# Finding the thickness of a film with (100) faces at which ThSeO (P4/nmm) has the desired band gap

At what thickness of a film with (100) faces does the band gap of ThSeO (P4/nmm) reach 1.26 eV, within 0.07 eV? This is determined by calculations with PBEsol in the unnamed plane-wave code. Only the settings 4, 6, 8 and 10 Å are available for runs.

Starting at 4 Å, the result is 2.76 eV.

The first value, obtained at the extreme setting, exceeds the target. Only one side is left open, and the next run, with 8 Å, gives 1.68 eV.

Moving in the same direction, the next run is made at 10 Å, since the last step fell short. The result is 1.29 eV.

This value meets the tolerance, and no further runs are needed.